The task is to find the biaxial strain in the (0001) plane at which Pd (P6_3/mmc) has a volume per atom of 15.803 Å³, within 0.020 Å³, using PBE in VASP. Calculations are available only at the following settings: 0, +1, +2 and +3 %.

Starting at +1 %, the value comes out as 15.484 Å³. Because stretching a crystal usually gives it more volume and the value so far is too low, +3 % is the setting to try next. It gives 15.794 Å³. This is within the tolerance, which ends the search after two runs.